### Selecting among crystals that contain manganese by longitudinal speed of sound

This section follows a search through 9 crystals that contain manganese for a longitudinal speed of sound of 5.295 km/s, with a tolerance of 0.090 km/s, where each candidate was calculated in turn with MACE-MPA-0 in MACE 0.3.16.

Previous calculations supply the volume per atom for all candidates, listed in the table that follows.

| candidate | volume per atom (Å³) |
|---|---|
| MnSiCO (Cm) | 11.9 |
| MnFeCo3Pd3 (P2/m) | 13.3 |
| Ca3MnO4 (Pm-3m) | 13.5 |
| MnSnPN (P3m1) | 16.8 |
| MnCo2B (Pnma) | 9.6 |
| HfMnSi (Cmcm) | 15.1 |
| VMn2Al (P4_2/mmc) | 12.4 |
| MgTi4MnO8 (F-43m) | 11.4 |
| MnCoNiPd (Pmm2) | 12.9 |

Earlier results for crystals that contain manganese show that those with a larger volume per atom mostly have a lower longitudinal speed of sound, and this guided the choice of candidates.

Starting with MnSiCO, the calculation yields 7.381 km/s.

To bring the value down, the search moves to a larger volume per atom and takes HfMnSi (15.1 Å³), which gives 5.198 km/s.

Being too low, the result leads to MnFeCo3Pd3, a candidate with a smaller volume per atom of 13.3 Å³. Its calculation gives 5.265 km/s.

This crystal meets the target within the tolerance and ends the search.